Matching the minimum direct gap of Al2PN (P3m1) to a target through the pressure

At which pressure does the minimum direct gap of Al2PN (P3m1) reach 1.18 eV, within 0.01 eV? Calculations with PBE0 in PySCF answer this. Relaxation of the structures was done earlier with PBE. No setting other than 0, 5, 10, 15 and 20 GPa can be run.

First result: 1.27 eV, at 0 GPa.

With the first run at an extreme setting and its value too high, the search can only continue to one side. 5 GPa gives 1.23 eV.

From a straight line through the last two runs, the estimate is 11.2 GPa. The run at 10 GPa, nearest to it, gives 1.18 eV.

That matches 1.18 eV within tolerance, so the search stops here, after three runs.